### Change in volume per atom target across bismuth-doped crystals

Target: change in volume per atom of 5.4 %, tolerance 0.2 %, among 14 bismuth-doped crystals. Change in volume per atom is computed per candidate, using PBE in the unnamed code.

Distance to the site's neighbours of the candidates, from earlier calculations:

| candidate | crystal structure | defect | mean distance to neighbours (Å) |
|---|---|---|---|
| HfTi2WO8 | Cmm2 | Bi-doped, cell of 24 atoms | 2.30 |
| HfO2 | P2_1/c | Bi-doped, cell of 24 atoms | 2.29 |
| CdHgTeSe | R3m | Bi-doped, cell of 28 atoms | 2.86 |
| Si3Sn | C2/m | Bi-doped, cell of 32 atoms | 2.75 |
| MnCdTe2 | Cmmm | Bi-doped, cell of 32 atoms | 3.03 |
| HfSiN2O | P2_1 | Bi-doped, cell of 30 atoms | 2.20 |
| SiGe3Sn2 | P3m1 | Bi-doped, cell of 36 atoms | 2.82 |
| ZnSiN2 | Pna2_1 | Bi-doped, cell of 32 atoms | 2.19 |
| Si3Ge5 | P3m1 | Bi-doped, cell of 72 atoms | 2.70 |
| HfGeO4 | I4_1/a | Bi-doped, cell of 24 atoms | 2.12 |
| MgCd4Te4S | Cm | Bi-doped, cell of 50 atoms | 2.87 |
| K2CdSiSe4 | I-4 | Bi-doped, cell of 32 atoms | 2.94 |
| K5Te3 | I4/m | Bi-doped, cell of 32 atoms | 3.87 |
| Cd2SeS | Pm | Bi-doped, cell of 32 atoms | 2.85 |

Earlier results on bismuth-doped crystals show a trend: where distance to the site's neighbours is larger, change in volume per atom is mostly smaller. Candidates are chosen with this in mind.

Bi-doped CdHgTeSe is run first and gives 1.6 %.

The result is below target, so Bi-doped HfGeO4, with a smaller distance to the site's neighbours of 2.12 Å, is next. It gives 5.7 %.

The last two points, joined by a straight line, reach the target at distance to the site's neighbours ≈ 2.17 Å. Next Bi-doped ZnSiN2 (2.19 Å): 5.4 %.

This crystal meets the target within tolerance. The search stops here.